This search looks for the pressure at which NiPdSi2 (P4mm) has a volume per atom of 12.48 Å³, within 0.02 Å³. Each run uses PET-MAD-S 1.6 in UPET. Runs are available only at 0, 1.5, 3 and 4.5 GPa.

The search starts at 0 GPa. The result is 12.84 Å³. The last result was too high. The next setting was chosen on the side indicated by a known effect. That effect is that pressure lowers the volume per atom. With 3 GPa, the value is 12.60 Å³.

From a straight line through the last two runs, the target lies at about 4.5 GPa. At 4.5 GPa, the nearest setting, the result is 12.49 Å³. No further runs are needed. The tolerance is met.

All runs are listed below in the order they were made.

\begin{tabular}{lr}
\hline
pressure (GPa) & volume per atom (Å³) \\
\hline
0 & 12.84 \\
3 & 12.60 \\
4.5 & 12.49 \\
\hline
\end{tabular}